Here the goal is a band gap of 1.535 eV for ZnGa2CdCu2S6 (P1), to within 0.007 eV, by adjusting the biaxial strain in the (001) plane. I did the calculations with HSE06 in the unnamed code. The only settings I can do runs at are -2.4, -1.2, 0, +1.2 and +2.4 %.

First I tried 0 %. That gives 1.643 eV. That is too high, and one run doesn't tell me which way to go, so I made a second run at −2.4 %. It gives 1.675 eV. That moves the value the wrong way, so I went to +1.2 % instead. The result is 1.597 eV. The change was in the right direction, just too small, so the next run was at +2.4 %, which gives 1.537 eV. That is within the tolerance, so I stopped there.